This section searches 12 point defects in crystals that contain nitrogen for one with a substitution energy of 3.288 eV, within 0.200 eV, calculating one candidate at a time with PBE in VASP 6.6.1. Known values of change in volume per atom, from earlier calculations, are collected in the table below for all candidates.

| candidate | crystal structure | defect | change in volume (%) |
|---|---|---|---|
| Si2GeN4 | I-42d | B-doped, cell of 28 atoms | −3.93 |
| TiSiN2 | R-3m | Mo-doped, cell of 28 atoms | 0.55 |
| BN | wurtzite | O-doped, cell of 36 atoms | 0.70 |
| Ba3N | P6_3/mcm | Hf-doped, cell of 24 atoms | −4.29 |
| Sc2Al2InN5 | R-3m | Zn-doped, cell of 40 atoms | 0.88 |
| ScAlInN3 | P3m1 | O-doped, cell of 48 atoms | −0.16 |
| SiGe3N4O2 | P1 | C-doped, cell of 30 atoms | 1.20 |
| ScTiN2 | Pmmn | Mg-doped, cell of 32 atoms | 0.43 |
| Na3WN3 | Cc | Cd-doped, cell of 28 atoms | 0.00 |
| Si3Ge9N16 | P1 | Al-doped, cell of 28 atoms | 0.24 |
| Sc2GaN3 | P-3m1 | Cd-doped, cell of 24 atoms | 3.05 |
| Sc5AlN6 | C2/m | Se-doped, cell of 24 atoms | 6.07 |

In earlier results for point defects in crystals that contain nitrogen, those with a larger change in volume per atom were mostly the ones with a higher substitution energy. This is used to pick the next candidate. Starting with Cd-doped Na3WN3, the calculation gives 1.775 eV. This is too low, so a crystal with a larger change in volume per atom comes next: C-doped SiGe3N4O2, whose change in volume per atom is 1.20 %. It gives 2.819 eV. Since the result is too low, the next candidate has a larger change in volume per atom. Cd-doped Sc2GaN3, with 3.05 %, gives 2.718 eV. Contrary to the rule of thumb, the result for Cd-doped Sc2GaN3 is further from the target. The change in volume per atom alone does not settle the matter, and the search proceeds. Since the result is too low, the next candidate has a larger change in volume per atom. Se-doped Sc5AlN6, with 6.07 %, gives 3.296 eV. This is the crystal that was looked for, and the search ends here.